# Finding the strain along [100] under uniaxial stress for a target minimum direct gap in WMoO6 (Cmm2)

The question is at which strain along [100] under uniaxial stress the minimum direct gap of WMoO6 (Cmm2) reaches 1.022 eV, within 0.020 eV. Calculations with PBE in GPAW answer it. The available settings are limited to -1, 0, +1 and +2 %.

The first setting tried is 0 %. The calculation gives 1.132 eV.

The result is above the target. A single run gives no direction. So a second run follows at -1 %, and it gives 1.031 eV.

The result lies within the tolerance. The search took two runs in total.